We look for the pressure that brings the elastic constant C12 of BN (wurtzite) to 147.0 GPa (tolerance 1.0 GPa), calculating with PBEsol in Quantum ESPRESSO. Runs are restricted to 0, 2.5, 5, 7.5 and 10 GPa, and no other settings can be requested.

The first run, at 0 GPa, gives 139.3 GPa. 2.5 GPa is tried next and gives 146.3 GPa. It was the only direction left, because the first run used an extreme setting and its value was too low. This meets the target of 147.0 GPa within tolerance, and the search ends after two runs in total.